# Screening crystals of two elements for a given minimum direct gap

This section looks for a minimum direct gap of 6.24 eV, within 0.20 eV, among 12 crystals of two elements. We compute the minimum direct gap of each candidate separately, with RPBE+D3 in GPAW. These calculations start from structures relaxed beforehand with PBEsol. The mean atomic mass of each candidate is already known. The table lists it.

```json
[
  {"candidate": "GaSb", "structure": "zinc blende", "mean atomic mass (u)": 95.74},
  {"candidate": "SnO2", "structure": "P3_221", "mean atomic mass (u)": 50.24},
  {"candidate": "BeTe", "structure": "zinc blende", "mean atomic mass (u)": 68.31},
  {"candidate": "BAs", "structure": "wurtzite", "mean atomic mass (u)": 42.87},
  {"candidate": "MgSe", "structure": "wurtzite", "mean atomic mass (u)": 51.64},
  {"candidate": "SiO2", "structure": "I-42d", "mean atomic mass (u)": 20.03},
  {"candidate": "Ge3N4", "structure": "P6_3/m", "mean atomic mass (u)": 39.13},
  {"candidate": "BeO", "structure": "P4_2/mnm", "mean atomic mass (u)": 12.51},
  {"candidate": "SiC", "structure": "P3m1", "mean atomic mass (u)": 20.05},
  {"candidate": "MgO", "structure": "rock salt", "mean atomic mass (u)": 20.15},
  {"candidate": "BaTe", "structure": "rock salt", "mean atomic mass (u)": 132.47},
  {"candidate": "Si3N4", "structure": "P6_3/m", "mean atomic mass (u)": 20.04}
]
```

Earlier work on crystals of two elements shows a trend. A higher mean atomic mass mostly comes with a smaller minimum direct gap. The next candidate is chosen with this in mind.

We start with Si3N4. The calculated minimum direct gap is 4.60 eV.

This is too low. So a crystal with a lower mean atomic mass is next: BeO, with a mean atomic mass of 12.51 u. It gives 7.37 eV.

A straight line through the last two results puts the target at a mean atomic mass of about 15.58 u. Of the crystals left, SiO2 (I-42d) comes nearest, with 20.03 u. It gives 6.76 eV.

The search aimed at 6.24 eV. From the results and the guiding rule, the mean atomic mass of the wanted crystal should fall between 20.03 u and 20.04 u. No untried candidate lies there. The value for SiO2 (I-42d), 6.76 eV, came closest. The search therefore ended without a result.